Matching a wanted estimated Vickers hardness within crystals that contain tin

Which of these 10 crystals that contain tin has an estimated Vickers hardness of 17.63 GPa, within 0.50 GPa? We calculate the estimated Vickers hardness one candidate at a time with PBEsol in the unnamed code. Earlier calculations give the bulk modulus of each candidate. The table below lists them.

```
candidate	bulk modulus (GPa)
Si3Sn3N8 (Imm2)	223.8
Ge3Sn3N8 (Imm2)	195.8
SiGe2Sn3N8 (Cm)	203.5
Si2GeSn3N8 (Cm)	215.5
Si3GeSn2N8 (Cc)	170.5
Si3Ge2SnN8 (Cc)	183.6
SiGe2Sn3 (P3m1)	55.5
Si3Sn3N8 (Cc)	152.6
SnC7 (P-43m)	283.4
Si4SnC5 (P3m1)	198.1
```

Among crystals that contain tin, a higher bulk modulus has mostly gone with a higher estimated Vickers hardness in earlier results. That guides which candidate we try. The first candidate is SiGe2Sn3, and its estimated Vickers hardness comes out as 5.05 GPa. That is too low, so the next pick has a higher bulk modulus: Si3Sn3N8 (Cc), at 152.6 GPa. It gives 9.97 GPa. Too low, which points to a higher bulk modulus. Si2GeSn3N8, at 215.5 GPa, gives 18.22 GPa. From the last two results, a straight line gives a bulk modulus of about 211.0 GPa. Closest among the rest is SiGe2Sn3N8 at 203.5 GPa, which gives 18.49 GPa. SiGe2Sn3N8 went the wrong way despite its bulk modulus. So bulk modulus alone does not decide it, and the search goes on. Since that is too high, we choose Ge3Sn3N8, with a lower bulk modulus of 195.8 GPa, and obtain 17.53 GPa. This is the crystal we were after, found after five runs.